The question is at which share of Cu replaced by Pt the density of Al3Cu (Cu3Au type) reaches 6.819 g/cm³, within 0.200 g/cm³. Calculations with PET-OMat-S in UPET answer it. No runs can be made at settings other than 0, 25, 50, 75 and 100 %.

The first run is made at 50 %. It gives 5.796 g/cm³. The value falls short of the target. One result does not fix the direction. A second run at 75 % yields 6.694 g/cm³. This matches the target of 6.819 g/cm³ closely enough. The search ends.